At which share of N replaced by C does the lattice parameter a of Ta3NbN4O4 (Cm) reach 13.38 Å, within 0.02 Å? This is answered with MACE-MPA-0 calculations in MACE. Runs are available only at 0, 8.33, 12.5 and 25 %.

At 0 % the result is 13.08 Å. The first run used the setting at one end of the range, and its value came out too low. That leaves only the settings on one side, so 12.5 % is tried next. It gives 13.25 Å. By a linear estimate the target lies at about 22.1 %. The next run is at the nearest available setting, 25 %: 13.38 Å. The target is 13.38 Å, and this result is within tolerance. The search ends after three runs.

The table gives every run in chronological order.

| share replaced (%) | a (Å) |
|---|---|
| 0 | 13.08 |
| 12.5 | 13.25 |
| 25 | 13.38 |